### Setting the band gap of ZrO2 (fluorite) by varying the pressure

The pressure at which the band gap of ZrO2 (fluorite) reaches 3.370 eV, within 0.005 eV, is sought by calculations with PBE in GPAW. Calculations are available for 0, 3, 6 and 9 GPa only.

A first run at 9 GPa gives 3.432 eV. A value that is too high was obtained in the first run, which used the extreme setting. Only one side is therefore left, and 3 GPa is run next, giving 3.371 eV. This is within the tolerance, and the search is ended.